**Finding a wanted minimum direct gap among crystals that contain tin**

Among 9 crystals that contain tin, I searched for one with a minimum direct gap of 1.252 eV, within 0.030 eV. The calculations used LDA in Quantum ESPRESSO, one candidate per run. The geometries come from an earlier relaxation with PBE+D3(BJ). That is not the method behind the values here. For all candidates, the mean atomic mass is known beforehand:

```
candidate   structure  mean atomic mass (u)
ZrSnSeS3         P3m1                    64
HfSn4Se2S8       P3m1                    71
SnS2        CdI2 type                    61
SnSeS          P2_1/m                    77
Sn3Se4S2         C2/m                    82
Sn2SeS3          P3m1                    69
SnO            Pmn2_1                    67
ZrSn4Se2S8       P3m1                    65
Hf3SnSe5S3       P3m1                    95
```

I went by a trend seen in earlier results for crystals that contain tin. Those with a higher mean atomic mass mostly have a smaller minimum direct gap.

The first candidate is SnSeS. Its minimum direct gap comes out as 0.706 eV. The value is too low. Next came SnS2, with a lower mean atomic mass of 61 u. That gives 1.468 eV. That is too high. So the next candidate has a higher mean atomic mass: HfSn4Se2S8, at 71 u. It gives 0.990 eV. The result is below the target. I moved to a crystal with a lower mean atomic mass, ZrSnSeS3 with 64 u. It comes out at 1.169 eV. I stopped the search after four runs without a match. We were aiming for 1.252 eV. The results and the search rule put the wanted mean atomic mass between 61 u and 64 u. No candidate left untried has a mean atomic mass in that window. The closest was ZrSnSeS3, with 1.169 eV.